The task: among 9 crystals that contain carbon, find one whose mean nearest-neighbour distance is 1.6927 Å, within 0.0200 Å. We run LDA in CP2K for one crystal at a time. The table below gives the known mean atomic mass of each candidate.

| candidate | structure | mean atomic mass (u) |
|---|---|---|
| Al8Si3C3 | Cm | 24.0 |
| SiC | P6_3/mmc | 20.0 |
| GeSn6C5 | P3m1 | 70.4 |
| Ti2Al3C4 | P6_3/mmc | 25.0 |
| BAsC2 | Pmm2 | 27.4 |
| Zr4Sb4C | I4/mmm | 96.0 |
| ScB2C2 | P4/mbm | 18.1 |
| Ge5Sn2C | R3m | 76.6 |
| Si4Ge2SnC3 | P3m1 | 41.2 |

Among crystals that contain carbon, a higher mean atomic mass mostly goes with a larger mean nearest-neighbour distance, according to earlier results. That helps us pick the next candidate.

1. Our first calculation is for Ge5Sn2C. It gives 2.3111 Å.
2. Too high. The next candidate should have a lower mean atomic mass. We choose SiC, whose mean atomic mass is 20.0 u, and get 1.7651 Å.
3. The result is too high. We move to a lower mean atomic mass and take ScB2C2 (18.1 u). It gives 1.6890 Å.

It meets the target within the tolerance. We have found our crystal.